# Search among crystals of space group P6_3/mmc for a wanted maximum zone-centre phonon frequency without LO shift

The task was to find which of 14 crystals of space group P6_3/mmc had a maximum zone-centre phonon frequency without LO shift of 434.2 cm⁻¹, within 20.0 cm⁻¹. The maximum zone-centre phonon frequency without LO shift was calculated with MACE-MPA-0 in MACE 0.3.16 for one candidate at a time.

The mean nearest-neighbour distance of each candidate was already known from earlier calculations and is listed below.

```json
[
  {"candidate": "TaSn", "mean nearest-neighbour distance (Å)": 2.7302},
  {"candidate": "Ba3Ta2SnO9", "mean nearest-neighbour distance (Å)": 2.1892},
  {"candidate": "MoN", "mean nearest-neighbour distance (Å)": 2.1589},
  {"candidate": "Ti2TaC2", "mean nearest-neighbour distance (Å)": 2.1226},
  {"candidate": "Nb2GaC", "mean nearest-neighbour distance (Å)": 2.3573},
  {"candidate": "Al", "mean nearest-neighbour distance (Å)": 2.8432},
  {"candidate": "Li9Si4", "mean nearest-neighbour distance (Å)": 2.5278},
  {"candidate": "Na3Sb", "mean nearest-neighbour distance (Å)": 3.1212},
  {"candidate": "Ir2Si", "mean nearest-neighbour distance (Å)": 2.5221},
  {"candidate": "MgAlAu2", "mean nearest-neighbour distance (Å)": 2.7163},
  {"candidate": "TaC", "mean nearest-neighbour distance (Å)": 2.1332},
  {"candidate": "GaInO3", "mean nearest-neighbour distance (Å)": 2.0163},
  {"candidate": "PbSbO2", "mean nearest-neighbour distance (Å)": 2.1951},
  {"candidate": "Ti2Al3C4", "mean nearest-neighbour distance (Å)": 2.0427}
]
```

Earlier results for crystals of space group P6_3/mmc showed that those with a larger mean nearest-neighbour distance mostly had a lower maximum zone-centre phonon frequency without LO shift, and this guided the choice of candidates.

We started with TaC, which gave 524.0 cm⁻¹.

Since the value was too high, the next candidate had a larger mean nearest-neighbour distance. This was PbSbO2, with a mean nearest-neighbour distance of 2.1951 Å, and it gave 433.9 cm⁻¹.

With this result close enough to 434.2 cm⁻¹, the search among the crystals was complete.